The question for AgIrW2 (Pmm2) is at which pressure its volume per atom reaches 15.258 Å³, within 0.030 Å³. We are answering it with optB86b-vdW calculations in VASP 6.6.1. For now, the set of settings we can run is limited to 0, 3, 6 and 12 GPa.

Starting from 0 GPa, we get 15.438 Å³. So far the result is too high. Since pressure lowers the volume per atom, we moved to 3 GPa next, and that gave 15.278 Å³. That result falls inside the tolerance, which completes the search.